## Tuning the band gap of ZrGeO4 (Pmn2_1) by biaxial strain in the (100) plane

The aim was to find the biaxial strain in the (100) plane at which ZrGeO4 (Pmn2_1) attained a band gap of 1.477 eV within 0.030 eV. Calculations were performed with AM05 in SIESTA 5.4.2. The crystal structures had been relaxed with r2SCAN before these calculations. Only the settings -1.5, 0, +1.5 and +3 % were available for the calculations.

The starting point was 0 %, with a result of 1.791 eV. The first value was too high. To find the direction of change, a run at -1.5 % was added, yielding 1.991 eV. A linear estimate from the last two runs placed the target near +2.4 %. The run at +3 %, the closest available setting, yielded 1.459 eV. With this value within the tolerance, the search ended.